Task: find which of 11 crystals that contain aluminium has a minimum direct gap of 1.4 eV, within 0.1 eV. The minimum direct gap is calculated for one candidate at a time with PBE in GPAW. Before these calculations, each structure was relaxed with PBEsol.

The following table gives the mean atomic mass of every candidate, known in advance.

```
candidate,structure,mean atomic mass (u)
YAlO3,R-3c,32.8
AlB2Sb2As,P3m1,61.2
Sc2AlGaO6,Cm,28.3
TaAlO4,Pbcn,45.3
ScAl2N3,I-4m2,23.5
Al4Sb3P,P-43m,63.0
Lu2ScAlO6,I4/m,51.8
Sc3AlO6,Cm,25.8
AlGaCu2Se4,I-4,67.5
AlGa2Sb2As,P3m1,80.8
ZrAl2PbO6,R32,44.8
```

Within crystals that contain aluminium, candidates with a higher mean atomic mass have mostly shown a smaller minimum direct gap in earlier results, which directs the selection.

First, Al4Sb3P is calculated. Its minimum direct gap is 1.0 eV.

Too low. A candidate with a lower mean atomic mass is next, Lu2ScAlO6 (51.8 u), which gives 3.7 eV.

Linear estimate: mean atomic mass of about 61.3 u. Nearest remaining candidate: AlB2Sb2As (61.2 u), giving 1.4 eV.

With this crystal the target 1.4 eV is met, and the search ends after three runs.